Our aim is to tune the pressure until the shortest interatomic distance of Pd (fcc) equals 2.638 Å within 0.010 Å, with every step computed using PBEsol in the unnamed plane-wave code. For this question we are restricted to runs at -2, -1, 0, 3, 7, 15, 30, 50 and 75 GPa.

The search opens with a run at 0 GPa, and the result is 2.742 Å.

The result up to this point is too high. It is known that pressure usually brings the atoms closer together, so the setting has to be shifted accordingly, and with 30 GPa the calculation gives 2.642 Å.

With this result inside the tolerance, the search stops, having taken two runs in total.